Calculations with B3PW91 in PySCF are performed on one candidate at a time to find which of 8 crystals of space group P-43m has a band gap of 1.44 eV, within 0.06 eV. The geometries used here had been obtained beforehand by relaxation with PBEsol.

The table below lists the known mean atomic mass of each candidate.

\begin{tabular}{lr}
\hline
candidate & mean atomic mass (u) \\
\hline
Si3Ge5 & 55.93 \\
Si3Ge4Sn & 61.69 \\
AlB3P4 & 22.91 \\
Al4SbAs3 & 56.81 \\
In4SbAs3 & 100.73 \\
In4As3P & 89.38 \\
Al4Sb3As & 68.52 \\
Al4AsP3 & 34.47 \\
\hline
\end{tabular}

For crystals of space group P-43m, it is known from earlier results that the band gap is mostly smaller where the mean atomic mass is higher. This relation served as a guide in the search.

The first candidate is Al4SbAs3, for which a band gap of 1.91 eV is obtained. This result is too high, so a crystal with a higher mean atomic mass is taken next: Si3Ge4Sn, with a mean atomic mass of 61.69 u. It gives 1.47 eV. At 1.47 eV, Si3Ge4Sn lies within the tolerance, and two runs were required to find it.